This section looks for a crystal among 10 crystals of space group P-43m whose lattice parameter a is 4.772 Å, give or take 0.050 Å. Candidates are calculated one by one with CHGNet 0.3.0 in the chgnet package. The mean atomic mass is already known for each candidate and is listed below.

| candidate | mean atomic mass (u) |
|---|---|
| Ga3InAs4 | 78 |
| Ga4SbN3 | 55 |
| MgCu3O4 | 35 |
| Ga4Bi3P | 117 |
| InCoF4 | 42 |
| Al3InAs4 | 62 |
| AlIn3As4 | 84 |
| Ga4AsN3 | 49 |
| Ge7Sn | 78 |
| SiGe7 | 67 |

Earlier work on crystals of space group P-43m suggests a helpful rule for them: where the mean atomic mass is higher, the lattice parameter a is mostly larger as well. This guides the choice. The first candidate is Ga4SbN3, with a lattice parameter a of 5.030 Å. That is too high, so we turn to a crystal with a lower mean atomic mass: InCoF4, whose mean atomic mass is 42 u. It gives 4.739 Å. So this crystal is the one sought, found in two runs.